Target: a volume per atom of 14.167 Å³ for CoAg (WC type), within 0.009 Å³. Setting to vary: strain along [11-20] under uniaxial stress. Each value is calculated with EAM in LAMMPS 22 Jul 2025. Only -3, -2, -1 and 0 % can be used as settings.

First run: 0 %. Result: 14.279 Å³. So far the value is too high. Physics helps here: stretching a crystal usually gives it more volume. The next run therefore uses -2 % and gives 14.194 Å³. A straight line through the last two runs reaches the target at about -2.6 %. The nearest available setting is -3 %. It gives 14.147 Å³. We stop here with no setting found. The results for -3 % and -2 % lie on either side of 14.167 Å³, and no setting lies between them. Both miss the tolerance. The closest result is 14.147 Å³, from -3 %. The target would be reached at about -2.6 % on a straight line.

Below are all the runs from above. They appear in the order in which they were made.

```json
[
  {"strain (%)": 0, "volume per atom (Å³)": 14.279},
  {"strain (%)": -2, "volume per atom (Å³)": 14.194},
  {"strain (%)": -3, "volume per atom (Å³)": 14.147}
]
```